The question for ZrHfO4 (Cmmm) is which pressure gives a lattice parameter b of 6.766 Å within 0.006 Å. Runs with LDA in Quantum ESPRESSO 7.5 settle it. The available runs cover 0, 4, 8 and 12 GPa and no other settings.

The search begins at 12 GPa, which gives 6.641 Å. The current result is too low, and pressure usually shortens the lattice parameters. The search accordingly continues with 8 GPa and obtains 6.681 Å. From the last two runs, a linear estimate gives -0.5 GPa. At 0 GPa, the closest available setting, the result is 6.770 Å. The result is close enough to 6.766 Å, and no further runs are needed.